The task is to find, among 10 films with (110) faces, a crystal whose ionisation energy is 7.345 eV within 0.100 eV. Each candidate is calculated in turn with PBEsol, using Quantum ESPRESSO 7.5. The following table lists the mean nearest-neighbour distance of the candidates, as found in earlier calculations.

| candidate | crystal structure | film | mean nearest-neighbour distance (Å) |
|---|---|---|---|
| Sc3Al2N5(110) | C2/m | 11.6 Å | 1.997 |
| MgS(110) | rock salt | 9.2 Å | 2.509 |
| CsKSiF6(110) | F-43m | 12.1 Å | 1.958 |
| SnSe(110) | rock salt | 12.6 Å | 2.801 |
| ZnBeO2(110) | I-42d | 9.0 Å | 1.686 |
| InN(110) | zinc blende | 14.1 Å | 2.125 |
| Cu5Br2Cl3(110) | – | 9 Å, Br at the surface | 2.277 |
| SrCaPBr(110) | P4/mmm | 6.1 Å | 2.924 |
| CsRbNiF6(110) | F-43m | 6.1 Å | 2.034 |
| BeO(110) | P4_2/mnm | 4.9 Å | 1.540 |

Earlier results for films with (110) faces show that those with a larger mean nearest-neighbour distance mostly have a lower ionisation energy. We use this to guide the choice.

We begin with Cu5Br2Cl3(110), and its ionisation energy is found to be 5.122 eV.

To bring the value up, we move to BeO(110), whose mean nearest-neighbour distance of 1.540 Å is smaller. Its result is 7.277 eV.

That matches the target of 7.345 eV, so this crystal is the one sought.